### Share of Zn replaced by Mg and the mean nearest-neighbour distance of ZnS (zinc blende)

Calculations with r2SCAN in VASP are used to determine the share of Zn replaced by Mg at which ZnS (zinc blende) has a mean nearest-neighbour distance of 2.4438 Å, within 0.0060 Å. Runs can be carried out at 0, 25, 50, 75 and 100 %, and at no other settings.

A first calculation is made at 25 % and gives 2.3535 Å. The value is too low. Since one run alone does not indicate the direction, a second calculation follows at 50 %, yielding 2.3724 Å.

Since the last step did not go far enough, the setting is moved further in the same direction, to 100 %, where the result is 2.4478 Å. That value is acceptable, and the search is complete.